## Screening crystals of space group Amm2 that contain phosphorus for a wanted density

We look among 13 crystals of space group Amm2 that contain phosphorus for a density of 5.162 g/cm³ within 0.200 g/cm³, calculating one candidate after another with r2SCAN in the unnamed plane-wave code. Known mean atomic mass of each candidate:

| candidate | mean atomic mass (u) |
|---|---|
| Al2Ga2SbP3 | 51.0 |
| Al2In2BiP3 | 73.2 |
| Al3InP4 | 40.0 |
| Ga4SbAsP2 | 67.2 |
| Al2In2As3P | 67.4 |
| GaIn3As2P2 | 78.2 |
| Au4SnPbP4 | 123.8 |
| GeP2H5CI3 | 44.4 |
| TaNb2P3 | 76.6 |
| Ga4As3P | 66.8 |
| Al4As3P | 45.5 |
| Sr4Ga2PN | 66.9 |
| Sr4In2PN | 78.1 |

Among crystals of space group Amm2 that contain phosphorus, a higher mean atomic mass has mostly gone with a higher density in earlier results, and the choice follows this. The first run, for Al3InP4, gives 3.051 g/cm³. Too low. Next is Ga4As3P, whose mean atomic mass is higher (66.8 u). Result: 5.023 g/cm³. The result meets 5.162 g/cm³ within the tolerance, and this crystal is the one looked for.